## Search over biaxial strain in the (001) plane for a set maximum atomic spin moment in FeNi (P4/mmm)

Calculations with PBEsol, run in GPAW, are used to find the biaxial strain in the (001) plane at which FeNi (P4/mmm) has a maximum atomic spin moment of 2.496 μB to within 0.008 μB. Runs can be performed only at -2, -1, 0, +1 and +2 %.

The search starts at 0 %, which gives 2.542 μB.

This lies above the target, and one point gives no direction. A second run at +2 % returns 2.595 μB.

By a linear estimate the target lies at about −1.7 %. The nearest setting is −2 %, and it returns 2.431 μB.

The results at −2 % and 0 % lie either side of the target, so −1 % comes next. It returns 2.492 μB.

That meets the target of 2.496 μB within the tolerance, and the search stops after four runs.

The complete set of runs, listed in the order performed, is as follows.

| strain (%) | max. spin moment of an atom (μB) |
|---|---|
| 0 | 2.542 |
| 2 | 2.595 |
| −2 | 2.431 |
| −1 | 2.492 |